The question here is the strain along [0001] under uniaxial stress at which Ru3Mo (P3m1) attains a mean nearest-neighbour distance of 2.6896 Å, within 0.0010 Å, and it is answered by calculations with r2SCAN in VASP. Runs could be performed at 0, +1, +2 and +3 % and at no other settings.

The first run, at 0 %, gives 2.6674 Å.
The value so far was too low. Since stretching a crystal usually moves its atoms apart, the next run moved to +2 %, which gave 2.6859 Å.
Continuing in the same direction to +3 % gives 2.6927 Å, since the last step did not go far enough.
In the end, none of the available settings is suitable. The target of 2.6896 Å sits between the results of +2 % and +3 %, neither of which is close enough. The best available is +3 %, at 2.6927 Å, while linear interpolation points to about +2.5 %.